Finding the strain along [001] under uniaxial stress at which GeSnO4 (Cmmm) reaches a target minimum optical phonon frequency

Here the strain along [001] under uniaxial stress is varied until the minimum optical phonon frequency of GeSnO4 (Cmmm) comes to 126 cm⁻¹, allowing 2 cm⁻¹ either way. Each run is a PET-MAD-S 1.6 calculation in UPET. Of all the settings one might want, only -3, -1.5, 0, +1.5 and +3 % can actually be computed.

Starting at -3 %, the calculation gives 113 cm⁻¹. The first run used a setting at one end of the range, and its value came out too low. That leaves only the settings on one side, so the next run uses -1.5 %. It gives 126 cm⁻¹. This result is close enough to 126 cm⁻¹, and the search ends after two runs.